## Identification of a crystal with a specified density of states near the Fermi level among films with (100) faces

The task was to find which of 11 films with (100) faces has a density of states near the Fermi level of 1.25 states/eV per atom, within 0.01 states/eV per atom. The density of states near the Fermi level was calculated for one candidate at a time with PBE in CP2K.

Previously calculated mean nearest-neighbour distances of the candidates are listed below.

| candidate | crystal structure | film | mean nearest-neighbour distance (Å) |
|---|---|---|---|
| CoPdSi2(100) | P2_1 | 9.2 Å | 2.3784 |
| ZrHfSi2(100) | P2_1/m | 10.6 Å | 2.6225 |
| Y3CuAu(100) | – | 8 Å, Cu at the surface | 2.8625 |
| PdIrGe(100) | P4/nmm | 9.7 Å | 2.4787 |
| CoNiSi2(100) | P2_1 | 13.4 Å | 2.2880 |
| Hf2Ti2PdSi6Ge(100) | – | 9 Å, Pd at the surface | 2.5444 |
| NiSi(100) | Pnma | 13.0 Å | 2.2904 |
| MoGe2(100) | Pnma | 9.5 Å | 2.6105 |
| Nb3W3Se2O10(100) | – | 11 Å, Se at the surface | 2.0630 |
| Pt2Si(100) | I4/mmm | 9.8 Å | 2.4675 |
| TiIrSi2(100) | Pmn2_1 | 5.9 Å | 2.4746 |

Earlier results for films with (100) faces showed that those with a larger mean nearest-neighbour distance mostly had a higher density of states near the Fermi level. This trend was used to choose the next candidate. The search started with Hf2Ti2PdSi6Ge(100), which gave 0.55 states/eV per atom. The value was below the target. Y3CuAu(100) followed, with a larger mean nearest-neighbour distance of 2.8625 Å, and yielded 1.25 states/eV per atom. This crystal matched the requirement, and the search ended after two runs.